The target is a transverse speed of sound of 3.9 km/s, within 0.1 km/s. The candidates are 13 crystals of space group P3m1. They are calculated one after the other with PBEsol in VASP 6.6.1. The table lists the mean atomic mass of each candidate, which is already known:

| candidate | mean atomic mass (u) |
|---|---|
| ZnCdNiSn | 89 |
| Sc2AlInN4 | 36 |
| AlAgS2 | 50 |
| Mg6TeSe3S2 | 48 |
| VMoC | 53 |
| AlIn5As3P3 | 77 |
| Al2GaPN2 | 30 |
| HfNbSi | 100 |
| BaGaGeH | 70 |
| V2WCN2 | 54 |
| BaGaSnH | 82 |
| ZnCd2TeS2 | 80 |
| BaGaSiH | 59 |

For crystals of space group P3m1, mean atomic mass and transverse speed of sound mostly move in opposite directions in earlier results. A higher mean atomic mass thus points to a lower transverse speed of sound. This rule is limited to crystals of space group P3m1.

The search begins with BaGaSiH. The result is 2.9 km/s.

Too low. Next comes Sc2AlInN4, whose mean atomic mass is lower at 36 u. Its result is 3.4 km/s.

Below target. We move to a lower mean atomic mass and calculate Al2GaPN2, at 30 u. This gives 3.9 km/s.

The result matches the target within the tolerance. The search ends with this crystal after three runs.